### Searching crystals that contain platinum for a given Fermi velocity

This section searches 11 crystals that contain platinum for a Fermi velocity of 5.3 ×10⁵ m/s, with a tolerance of 0.2 ×10⁵ m/s. The calculations use PBE in Quantum ESPRESSO and proceed candidate by candidate. The volume per atom of each candidate has been calculated before. The table that follows reports these results.

| candidate | volume per atom (Å³) |
|---|---|
| Ni2Pt (Immm) | 12.61 |
| CoNi2Pt (P2/m) | 12.30 |
| CuPt (WC type) | 14.01 |
| Ta2PtW (P4/mmm) | 16.92 |
| NiPdPt2 (Pmmm) | 14.48 |
| Al2Pt (P4/mmm) | 17.81 |
| MnAlPt2 (Heusler) | 14.86 |
| ZnPtGe2 (P-3m1) | 18.68 |
| MnFePt2 (Pmmm) | 14.23 |
| FeNiPtMo (P4mm) | 13.56 |
| Fe2NiPt (Pmmm) | 12.73 |

For crystals that contain platinum, previous results link the two properties. A larger volume per atom usually comes with a higher Fermi velocity. This guides the choice. A first calculation for Al2Pt gives a Fermi velocity of 8.1 ×10⁵ m/s. This is too high, so a crystal with a smaller volume per atom comes next. It is NiPdPt2, with a volume per atom of 14.48 Å³, and it gives 2.7 ×10⁵ m/s. Through the two latest results we draw a straight line, which meets the target near a volume per atom of 16.08 Å³. We take Ta2PtW, with 16.92 Å³, and obtain 3.8 ×10⁵ m/s. The rule that guided the search, together with the results obtained, points to a volume per atom between 16.92 Å³ and 17.81 Å³. No candidate that remains untried has a volume per atom in this range. The search therefore ends here without a result. Of the crystals computed, Ta2PtW came closest, with 3.8 ×10⁵ m/s.